Among 13 crystals of space group P4/mmm, is there one whose Debye temperature comes to 196.3 K, within 20.0 K? The Debye temperature of each candidate is worked out in turn, using LDA in the unnamed code.

The mean atomic mass of each candidate is already known, and is listed below.

```
candidate,mean atomic mass (u)
FeCo2Ni,58
Sc2AlCo,44
SrCaSn2O6,46
ScTiN2,30
ReMoO6,47
Ge2SnPbSe4,98
SrSn2PbO6,63
GeSnPb2Se4,115
CaTi2PbO6,44
ZrTiN2,42
CdAg,110
CaSn2PbO6,58
Ca2TiRuO6,33
```

The choice is guided by what earlier results show for crystals of space group P4/mmm: those with a higher mean atomic mass mostly have a lower Debye temperature.

1. For ReMoO6, the first crystal calculated, the Debye temperature is 655.3 K.
2. Too high, so we turn to a higher mean atomic mass, choosing CdAg (110 u), which gives 192.2 K.

With that result, the search has found its crystal, after two runs.